Strain along [010] under uniaxial stress required for a target effective hole mass in MoPb2O5 (C2/m)

The question was at which strain along [010] under uniaxial stress the effective hole mass of MoPb2O5 (C2/m) reached 2.139 mₑ, within 0.020 mₑ. It was answered with r2SCAN calculations in VASP. Runs were available for -2, -1, 0, +1 and +2 %, and only for these.

A first run was made at -2 %. It gave 1.813 mₑ. Next came 0 %, which gave 2.035 mₑ. It was chosen because the first run, made at an extreme setting, had given a value that was too low, leaving settings on one side only. A linear estimate from the last two runs put the target at about +0.9 %. The run was made at +1 %, the closest setting available, and gave 2.152 mₑ. The result lay within the tolerance of the target, so no further runs were made.

The following table records every run in the order it was made.

\begin{tabular}{lr}
\hline
strain (\%) & hole mass (mₑ) \\
\hline
-2 & 1.813 \\
0 & 2.035 \\
1 & 2.152 \\
\hline
\end{tabular}